We look among 13 crystals that contain molybdenum for one with a Debye temperature of 408 K, within 10 K. The Debye temperature is calculated for one candidate at a time, with SevenNet-l3i5 in SevenNet.

The known mean atomic masses of the candidates are as follows.

| candidate | structure | mean atomic mass (u) |
|---|---|---|
| ZrWMo2N4 | P-3m1 | 65.37 |
| TiMoSi2 | Pmn2_1 | 50.00 |
| NbIr2MoSi2 | Pmc2_1 | 104.91 |
| WMoSi4 | Cmmm | 65.36 |
| NbW2Mo2 | Cm | 130.50 |
| SrCaMo2O8 | I-4 | 37.30 |
| Mo2GeC | P-6m2 | 69.14 |
| NbMo3 | Fm-3m | 95.19 |
| TiMoN2 | P-3m1 | 42.96 |
| TiMoN2 | Pmm2 | 42.96 |
| VMoC | P3m1 | 52.97 |
| TiMoN | I4_1md | 52.61 |
| Ti2WMoC4 | C2/m | 52.95 |

This trend holds for crystals that contain molybdenum in earlier results: a higher mean atomic mass mostly means a lower Debye temperature. It guides the next choice.

We start with WMoSi4. It gives 491 K.

Since the value is too high, we try NbMo3. Its mean atomic mass of 95.19 u is higher. The result is 248 K.

The last two results suggest, by a linear estimate, a mean atomic mass of about 75.55 u. Mo2GeC is closest among those left, at 69.14 u. It yields 391 K.

Linear estimate: a mean atomic mass of about 66.04 u. Nearest remaining candidate: ZrWMo2N4, at 65.37 u. Result: 475 K.

The search found no matching crystal. Judging by the results and the guiding rule, the wanted mean atomic mass lies between 65.37 u and 69.14 u. The untried candidates all fall outside these limits. Of the computed crystals, Mo2GeC came nearest, at 391 K.